Which of 10 crystals that contain ruthenium has a transverse speed of sound of 3.5 km/s, within 0.1 km/s? We calculate the transverse speed of sound for one candidate at a time, with PET-MAD-S 1.6 in UPET 0.3.1.

For each candidate, earlier calculations provide the mean nearest-neighbour distance. We list these values below.

```
candidate          mean nearest-neighbour distance (Å)
Al2CoRu (Heusler)                                2.521
Al3CuRu2 (P4/mmm)                                2.546
CuAgIrRu (P3m1)                                  2.644
Al6Cu2Ru (P-3m1)                                 2.501
TiRu3 (Immm)                                     2.540
NbPtIrRu (P4mm)                                  2.695
Zr2RuN (P6_3/mmc)                                2.416
Ta2NbRu3 (P4/mmm)                                2.702
TiRuCN (Cm)                                      2.020
TaRuGe (P-6m2)                                   2.592
```

The choice follows a trend from earlier results for crystals that contain ruthenium: a larger mean nearest-neighbour distance mostly comes with a lower transverse speed of sound.

TiRu3 goes first. It gives 3.1 km/s. This is too low. So we pick a crystal with a smaller mean nearest-neighbour distance: Zr2RuN, with 2.416 Å. It gives 3.3 km/s. The value falls short. We choose TiRuCN, whose mean nearest-neighbour distance of 2.020 Å is smaller. The calculation yields 3.8 km/s. The search ends here without a match. The results so far and the search rule place the wanted mean nearest-neighbour distance between 2.020 Å and 2.416 Å. No untried candidate falls in that range. The closest result is that of Zr2RuN, with 3.3 km/s.